Calculations with PBEsol in Quantum ESPRESSO 7.5 determine the longitudinal speed of sound of 12 crystals with the antifluorite structure, one at a time, until one comes to 4.1 km/s, within 0.3 km/s.

Earlier calculations give the mean nearest-neighbour distance for every candidate, as listed below.

| candidate | mean nearest-neighbour distance (Å) |
|---|---|
| Ir2P | 2.3957 |
| Na2O | 2.3880 |
| Cu2C | 2.1266 |
| Al2Ir | 2.5312 |
| Be2B | 1.9717 |
| Al2Cu | 2.4760 |
| Na2Se | 2.9361 |
| Rb2O | 2.8964 |
| Be2C | 1.8663 |
| Ga2Pt | 2.5636 |
| Ca2Si | 3.0701 |
| Na2S | 2.8174 |

The choice among crystals with the antifluorite structure is guided by earlier results. Within crystals with the antifluorite structure, a larger mean nearest-neighbour distance mostly comes with a lower longitudinal speed of sound.

For Na2S, the first candidate, the longitudinal speed of sound comes out as 5.4 km/s. This is too high, so a crystal with a larger mean nearest-neighbour distance is next: Na2Se, at 2.9361 Å. It gives 4.1 km/s. This is the crystal that was looked for, and the search ends.